Target for this search: an in-plane stress of 1.21 GPa for SrGaSiH (P3m1), within 0.30 GPa, set by choosing the biaxial strain in the (10-10) plane. The runs are done with PBEsol in GPAW 26.7.0. We can run the calculations at -2.4, -1.2, +1.2 and +2.4 %, and at no other settings.

At -1.2 %, the first result is -1.44 GPa.

At present the value is too low. Physics tells us that more stretching needs more tensile stress, so +2.4 % comes next. Its result is 2.48 GPa.

Following a linear estimate from the last two results, the target lies near +1.2 %, so the next run is at +1.2 %. It gives 1.31 GPa.

With this result inside the tolerance, no further runs are needed.

The table below lists every run described above, in the order in which it was made.

\begin{tabular}{lr}
\hline
strain (\%) & in-plane stress (GPa) \\
\hline
-1.2 & -1.44 \\
2.4 & 2.48 \\
1.2 & 1.31 \\
\hline
\end{tabular}